# Screening crystals that contain tin for a target shear modulus

Among 10 crystals that contain tin, we look for a shear modulus of 49.83 GPa. Anything within 3.00 GPa will do. The shear modulus comes from MACE-MPA-0 calculations in MACE 0.3.16, done for one candidate after another. From earlier calculations, we have the following values of mean nearest-neighbour distance.

| candidate | structure | mean nearest-neighbour distance (Å) |
|---|---|---|
| SrSi2Sn2 | P-3m1 | 2.82 |
| SiSn2N4 | spinel | 1.93 |
| Co2Cu3AgSn2 | Amm2 | 2.62 |
| Hf4Si2GeSnO16 | P-4m2 | 1.81 |
| Si2GeSnC2 | Imm2 | 2.07 |
| GeSn3C2 | Cm | 2.28 |
| CuRu2Sn | Heusler | 2.69 |
| Cs4SnO4 | C2/c | 2.42 |
| Si3Sn5 | P3m1 | 2.61 |
| SnC | zinc blende | 2.19 |

Among crystals that contain tin, a larger mean nearest-neighbour distance mostly goes with a lower shear modulus. This guides our choice.

We begin with SiSn2N4. Its calculated shear modulus is 122.58 GPa.

Since the value exceeds the target, the next candidate should have a larger mean nearest-neighbour distance. This is Co2Cu3AgSn2, at 2.62 Å, which yields 38.65 GPa.

From a straight line through the last two results, we expect the target near a mean nearest-neighbour distance of 2.53 Å. Among those left, Si3Sn5 is nearest, with 2.61 Å. There we get 16.56 GPa.

Against expectation, Si3Sn5 moved us away from the target. The mean nearest-neighbour distance does not settle everything. We continue the search. With the result below the target, the search moved to SnC, whose mean nearest-neighbour distance is smaller at 2.19 Å, and obtained 48.29 GPa.

So this is the crystal that matches the target of 49.83 GPa. The search ends.